Mean nearest-neighbour distance of WMoSi4 (I4_1/amd) as a function of thickness of a film with (001) faces

This part of the data set records a search for the thickness of a film with (001) faces that brings the mean nearest-neighbour distance of WMoSi4 (I4_1/amd) to 2.5732 Å, to within 0.0020 Å, using calculations with MACE-MPA-0 in MACE. The settings available for runs are 3.9, 7.8, 11.7 and 15.6 Å, and each run uses exactly one of them.

A first calculation at 3.9 Å returns 2.4962 Å. The search began at one end of the settings, where the result turned out too low. Only one direction was left open after that, and the following run, at 11.7 Å, gave 2.5736 Å. That result lies close enough to the target of 2.5732 Å, and no further runs were needed.